We run UPET 0.3.1 with PET-OMAD-S+D3(BJ) at several values of the pressure until the lattice thermal conductivity at 300 K of CdF2 (fluorite) lies within 0.30 W/(m K) of 7.40 W/(m K). We restrict the calculations to the settings 0, 3, 6, 9 and 12 GPa, since the setup admits no others.

We begin with a run at 0 GPa. It gives 4.28 W/(m K).

With the first setting at the edge of the range and its value too low, the search has only one direction to go. It proceeds to 3 GPa, which gives 5.89 W/(m K).

The last two runs define a line that meets the target at roughly 5.8 GPa. We take the nearest setting, 6 GPa, and get 7.58 W/(m K).

This lies within the tolerance, and the search ends after three runs.

The table that follows gives the complete list of runs, ordered as we perform them.

\begin{tabular}{lr}
\hline
pressure (GPa) & lattice thermal conductivity at 300 K (W/(m K)) \\
\hline
0 & 4.28 \\
3 & 5.89 \\
6 & 7.58 \\
\hline
\end{tabular}